## Screening crystals of space group P6/mmm for a target density

This section describes a search among 10 crystals of space group P6/mmm for one whose density equals 5.16 g/cm³, within 0.20 g/cm³. Each candidate is calculated individually with PBE in the unnamed code. The following table lists the candidates and their known mean atomic mass.

| candidate | mean atomic mass (u) |
|---|---|
| MgSnO4 | 34.50 |
| Hf2H3 | 72.00 |
| NiSi2 | 38.29 |
| Si5O | 26.07 |
| Si2As2O | 44.40 |
| ZrB3 | 30.91 |
| NbInS4 | 55.99 |
| HfTeSe5 | 100.14 |
| SbTe2O3 | 70.83 |
| ZrAl3B3N | 27.33 |

For crystals of space group P6/mmm, previous results indicate that the density is mostly higher where the mean atomic mass is higher. The next candidate is chosen on this basis.

For Si5O, the first crystal considered, the calculation gives 2.16 g/cm³. As the result is too low, a candidate with a higher mean atomic mass is taken next. For Si2As2O (44.40 u), the calculation gives 4.33 g/cm³. On a linear estimate from the last two results, the target corresponds to a mean atomic mass of about 51.41 u. The candidate nearest to this is NbInS4, at 55.99 u, and the calculation gives 5.21 g/cm³. The value agrees with the target of 5.16 g/cm³ within the tolerance, so this crystal is the one being looked for.